Target: an in-plane stress of 2.324 GPa for RbMnF3 (cubic perovskite), within 0.300 GPa. Setting: biaxial strain in the (001) plane. Method: AM05 in SIESTA. Calculations are available only at -2, -1, +1 and +2 %.

The search begins at -2 %, with a result of -2.794 GPa. The value so far is too low. Since more stretching needs more tensile stress, the next run uses -1 %. It gives -1.456 GPa.

A straight line through the last two runs reaches the target at about +1.8 %. The nearest available setting is +2 %. It gives 2.227 GPa. The result lies within the tolerance. The search ends after three runs.